The aim is to find the biaxial strain in the (001) plane that gives V4Zn5 (I4/mmm) an in-plane stress of 1.710 GPa, to within 0.200 GPa. Runs with MACE-MPA-0 in MACE settle the question. Runs are available only at the following settings: -1.6, -0.8, +0.8 and +1.6 %.

Starting at +0.8 %, the calculation gives 0.854 GPa. Going to +1.6 % is the natural next step, because the value is too low and more stretching needs more tensile stress. The run at +1.6 % gives 1.734 GPa. That is within the tolerance of the target, so the search ends after two runs in total. By interpolation between the runs, 1.710 GPa exactly corresponds to about +1.578 %.